We want to find the share of Sc replaced by Al at which YSc5N6 (P2/m) has a formation energy of -1.78 eV/atom, allowing 0.04 eV/atom either way. Each run is a calculation with PET-MAD-S 1.6 in UPET 0.3.1. Runs are available at 0, 40, 60, 80 and 100 % and at no other settings.

A first calculation at 60 % yields -1.54 eV/atom.

The value is above the target, but a single run does not show the direction. A second run at 40 % gives -1.77 eV/atom. We are now close enough to the target of -1.78 eV/atom, and the search is complete after two runs.